# Screening crystals of space group R-3m for a wanted elastic constant C12

The aim is to find which of 14 crystals of space group R-3m has an elastic constant C12 of 52 GPa, within 6 GPa. The elastic constant C12 is calculated for one candidate at a time with SevenNet-l3i5 in SevenNet. Values of volume per atom from earlier calculations are collected for all candidates in the following table.

| candidate | volume per atom (Å³) |
|---|---|
| Sn2CO | 15.004 |
| Mg4Zn3O7 | 9.883 |
| Mg2Pt3O8 | 12.159 |
| Ta4VC5 | 10.845 |
| HfGeN2 | 13.132 |
| ZnCd4O5 | 12.967 |
| AlInO2 | 11.972 |
| Hf2Sn3O10 | 11.262 |
| SrSnF4 | 16.811 |
| Ge2SeS | 21.575 |
| ZrHf3N4 | 11.831 |
| SrAg4Bi2 | 25.162 |
| Ru5Si4Ge | 12.970 |
| InCu2N | 13.673 |

Among crystals of space group R-3m, a larger volume per atom has mostly come with a lower elastic constant C12 in earlier results. The search used this to decide which candidate to try.

We start with SrAg4Bi2, which gives an elastic constant C12 of 45 GPa.

The value lies below the target. The next candidate, Ge2SeS, has a smaller volume per atom of 21.575 Å³ and gives 30 GPa.

Against the rule of thumb, Ge2SeS gives a result further from the target. The volume per atom alone therefore does not decide the outcome, and the search goes on. Since the value is too low, the next candidate is SrSnF4, with a smaller volume per atom of 16.811 Å³. Its result is 51 GPa.

This crystal meets the target within the tolerance, which ended the search after three runs.